The question is at which share of N replaced by P the lattice parameter c of Li2CN2 (I4/mmm) reaches 9.6469 Å, within 0.0600 Å. I answered it with PET-OMat-S calculations in UPET 0.3.1. Only 0, 25, 50, 75 and 100 % are available as settings for the runs.

The first run is at 100 % and gives 10.0191 Å. The first result, taken at the outermost setting, exceeded the target. The search can only move one way from there, so 75 % followed, giving 9.6403 Å. That is within the tolerance, so the search stops here.